Target: a maximum lasting d-shell moment of 0.4 μB, with a tolerance of 0.1 μB, from a pool of 10 crystals that contain nickel. We calculate candidates one by one with PBEsol+DMFT in w2dynamics. Structure relaxation was done first, with r2SCAN, and the values here build on those structures. The calculations assume a paramagnet at 600 K. We already have the maximum instantaneous d-shell moment for all candidates from earlier calculations. Here they are.

| candidate | max. instantaneous moment of a d shell (μB) |
|---|---|
| Al4Ni3Cu (Cmmm) | 0.92 |
| Ba2NiF6 (I4/mmm) | 1.95 |
| La4Ni3O8 (I4/mmm) | 1.06 |
| Ni2PtSi4 (R-3m) | 0.97 |
| NiPt4 (I4/m) | 1.05 |
| Fe2Ni4Pt3 (C2/m) | 2.86 |
| NiGe (P6/mmm) | 0.98 |
| Ni4Si5Ge3 (P-43m) | 0.98 |
| NiPtGe (P4/nmm) | 0.96 |
| Mn2FeNiO6 (R3) | 3.79 |

In earlier results for crystals that contain nickel, the maximum lasting d-shell moment was mostly larger where the maximum instantaneous d-shell moment was larger. This tells us which candidate to try next. The first candidate is Fe2Ni4Pt3, and its maximum lasting d-shell moment comes out as 2.7 μB. That is too high, so the next pick has a smaller maximum instantaneous d-shell moment: La4Ni3O8, at 1.06 μB. It gives 0.5 μB. That is close enough to 0.4 μB. This crystal is the answer, and the search took two runs.